**Looking through crystals that contain germanium for a crystal with a given band gap**

Which of 9 crystals that contain germanium has a band gap of 3.4 eV, within 0.2 eV? We calculate the band gap one candidate at a time with mBJ in VASP. Before these calculations, all structures had been relaxed with PBEsol.

We already have the mean atomic mass for all candidates, as listed below.

\begin{tabular}{lrr}
\hline
candidate & structure & mean atomic mass (u) \\
\hline
SiGe2SnO8 & Immm & 35 \\
Ge2SnN4 & R3m & 46 \\
TiGeN2O & Cc & 33 \\
SiGe11 & Cm & 69 \\
ZrHfSiGeO8 & I-4m2 & 42 \\
SiGeAs2O & P2\_1 & 53 \\
ZrHfGeSnO8 & I-4 & 49 \\
TiGeN2O & P2\_1 & 33 \\
Ge4SnTe2Se3 & R3m & 90 \\
\hline
\end{tabular}

We let earlier results for crystals that contain germanium guide the choice. In those, the ones with a higher mean atomic mass mostly have a smaller band gap.

First up is Ge4SnTe2Se3. Its band gap is 0.4 eV. We need to go up, so we try a lower mean atomic mass: SiGeAs2O at 53 u, which gives 1.2 eV. Too low. We move to TiGeN2O (Cc), whose mean atomic mass is lower at 33 u, and get 3.4 eV. That meets the target of 3.4 eV, and this crystal is the one we were after.